## The biaxial strain in its plane at which Bi2S3 (single layer) reaches a given minimum direct gap

This part of the data set asks at which biaxial strain in its plane the minimum direct gap of Bi2S3 (single layer) reaches 1.821 eV, within 0.008 eV. The answer comes from calculations with r2SCAN in GPAW 26.7.0. The data set contains runs for -2, -1, 0, +1 and +2 %, and for no other settings.

At 0 %, the first calculation gives 1.747 eV.
The result lies below the target. To learn which way to go, a second run is made at +1 %, giving 1.709 eV.
Drawing a straight line through the last two results puts the target near -1.9 %. The closest setting that can be used is -2 %, and it gives 1.824 eV.
This meets the target of 1.821 eV within the tolerance. The search took three runs in total.